The search is among 11 crystals of two elements. The target is a minimum direct gap of 7.126 eV, within 0.200 eV. Calculations are made singly, with PBEsol in Quantum ESPRESSO. A separate method, PBE, was used earlier to relax the structures.

The table below gives the known mean atomic mass of every candidate.

```
candidate,structure,mean atomic mass (u)
CaF2,fluorite,26.0
Nb2O5,C2/m,38.0
Si7Ge5,P3m1,46.6
BeTe,wurtzite,68.3
Si3N4,I-43d,20.0
SiO2,P3_121,20.0
BeF2,fluorite,15.7
MgF2,rutile,20.8
ZrO2,fluorite,41.1
WO3,Cmcm,58.0
CdF2,Pbcn,50.1
```

It has been found for crystals of two elements that, where the mean atomic mass is higher, the minimum direct gap is mostly smaller. This guides the search.

The first choice is WO3, with a result of 1.580 eV. This is too low. So a crystal with a lower mean atomic mass is taken next: Si3N4, with 20.0 u. It gives 4.098 eV. The result is too low. A lower mean atomic mass is therefore sought. BeF2 is chosen (15.7 u), and it gives 7.197 eV. This is the crystal that was looked for, and the search ends.